# Searching among crystals of two elements for a given volume per atom

This section searches 13 crystals of two elements for a crystal with a volume per atom of 34.99 Å³, to within 0.80 Å³. Each candidate in turn is calculated in VASP 6.6.1 with PBE+rVV10.

For every candidate the mean atomic mass is known in advance. The values are given below.

| candidate | structure | mean atomic mass (u) |
|---|---|---|
| FeI2 | CdI2 type | 103.2 |
| GaP | wurtzite | 50.3 |
| MoTe2 | P6_3/mmc | 117.0 |
| TmS | rock salt | 100.5 |
| SiC | zinc blende | 20.0 |
| BeTe | zinc blende | 68.3 |
| ZnSe | zinc blende | 72.2 |
| PbSe | rock salt | 143.1 |
| MgO2 | Pa-3 | 18.8 |
| AlCl | rock salt | 31.2 |
| TaSe2 | CdI2 type | 113.0 |
| PbTe | rock salt | 167.4 |
| HfS2 | CdI2 type | 80.9 |

Among crystals of two elements, a higher mean atomic mass has mostly gone together with a larger volume per atom in earlier results, and the search makes use of this.

The first candidate is SiC, whose volume per atom comes out at 10.45 Å³. Being too low, the value points to a higher mean atomic mass. Accordingly, PbSe (143.1 u) is calculated next, giving 29.43 Å³. This is too low, so a crystal with a higher mean atomic mass comes next: PbTe, with 167.4 u. It gives 34.61 Å³. Since this falls within the tolerance, the search is complete and this crystal is the answer.